For WSiGe (Cm), the strain along [010] under uniaxial stress is varied until the mean nearest-neighbour distance reaches 2.609 Å, within 0.001 Å. Each value comes from r2SCAN in VASP 6.6.1. Settings available for runs: 0, +1, +2 and +3 %. Intermediate values are not covered.

We start at 0 % and obtain 2.619 Å. +2 % is tried next and gives 2.612 Å. It was the only direction left, because the first run used an extreme setting and its value was too high. A straight line through the last two runs reaches the target at about +2.9 %. The nearest available setting is +3 %, which gives 2.609 Å. This meets the target of 2.609 Å within tolerance, and the search ends after three runs in total.